Searching crystals of space group R-3m that contain silver for a wanted formation energy

To find which of 8 crystals of space group R-3m that contain silver has a formation energy of −0.285 eV/atom, within 0.010 eV/atom, we run PBE calculations in CP2K 2026.2 on one candidate at a time. The mean atomic mass of every candidate is already known:

| candidate | mean atomic mass (u) |
|---|---|
| AgPd | 107 |
| Sc2AlAg5 | 82 |
| AgAu | 152 |
| CaAg4As2 | 89 |
| AgAu3Se2 | 143 |
| La2AlAg5 | 106 |
| Ni3Ag2P | 70 |
| Y2AlAg5 | 93 |

For crystals of space group R-3m that contain silver, earlier results suggest that the formation energy is mostly higher when the mean atomic mass is higher. We let this guide the search. Candidate one is CaAg4As2, and its formation energy is −0.304 eV/atom. Since the value is too low, the next candidate has a higher mean atomic mass: Y2AlAg5 with 93 u, giving −0.288 eV/atom. This is the crystal we were looking for.